Which of these 8 crystals that contain gold reaches a density of 13.9 g/cm³ (within 0.2 g/cm³)? We check one candidate after another with PBE+D4 calculations in VASP.

The mean atomic mass is already known for every candidate, as listed below.

| candidate | structure | mean atomic mass (u) |
|---|---|---|
| InAgAu2 | Pmm2 | 154.2 |
| GaAuTeSe | P4/mmm | 118.3 |
| AgAuO | Cmme | 106.9 |
| InAuO | Cmme | 109.3 |
| InCuAgAu | P4/mmm | 120.8 |
| AuBr | P4_2/ncm | 138.4 |
| NaAuO | Cmme | 78.7 |
| Al5AuS8 | F-43m | 42.0 |

In earlier results for crystals that contain gold, the crystals with a higher density were mostly the ones with a higher mean atomic mass, so we use the mean atomic mass to guide the search.

Our first calculation is for AgAuO. The result is 10.1 g/cm³. To bring the value up, we choose a crystal with a higher mean atomic mass, namely InAgAu2 (154.2 u). The result is 14.0 g/cm³. The result falls inside the tolerance, so this crystal is the one we were after.